Screening films with (100) faces for a target ionisation energy

One candidate at a time, the ionisation energy of 12 films with (100) faces is calculated with HSE06@PBE in GPAW 26.7.0 until one comes to 9.2 eV within 0.1 eV. Before the calculations, the structures were relaxed using PBEsol. The band gap of each candidate, from earlier calculations, is listed below.

| candidate | crystal structure | film | band gap (eV) |
|---|---|---|---|
| GaInO3(100) | C2/m | 12.7 Å | 3.4 |
| GaAlP2(100) | Pmn2_1 | 7.7 Å | 2.6 |
| Ga2InAs2P(100) | Imm2 | 6.1 Å | 0.9 |
| MgZnCdO3(100) | Imm2 | 10.0 Å | 2.3 |
| NbNO(100) | I4_1md | 7.8 Å | 2.9 |
| SiGeO4(100) | Cmmm | 9.1 Å | 4.5 |
| Al3SbAs2(100) | Imm2 | 6.2 Å | 0.7 |
| NbGaO4(100) | I-4m2 | 3.8 Å | 5.7 |
| BaZrS3(100) | Pnma | 7.1 Å | 2.8 |
| SiGe(100) | Imm2 | 7.9 Å, H-capped | 1.9 |
| Al2In2S5O(100) | C2 | 18.1 Å | 1.8 |
| MgZn2S3(100) | I-4m2 | 7.7 Å | 3.9 |

Among films with (100) faces, a larger band gap has mostly gone with a higher ionisation energy in earlier results. The choice follows this. Candidate one is Al2In2S5O(100): 6.3 eV. Too low, so the search moves to a larger band gap and takes SiGeO4(100), with 4.5 eV. The result is 9.2 eV. This crystal is the one sought, and the search ends.